The band gap of Zn2SeS (P-4m2) is to be brought to 2.957 eV, within 0.060 eV, by choosing the share of Zn replaced by Mg. The calculations use VASP with LAK. Relaxation of the crystal structures had been done with PBEsol before the present calculations. Calculations can be done at 0, 25, 50, 75 and 100 % and at no other setting.

Starting at 0 %, the result is 2.723 eV. A value that is too low at the outermost setting leaves a single direction open. The search therefore continues with 25 % and obtains 2.942 eV. This is within the tolerance, and the search ends.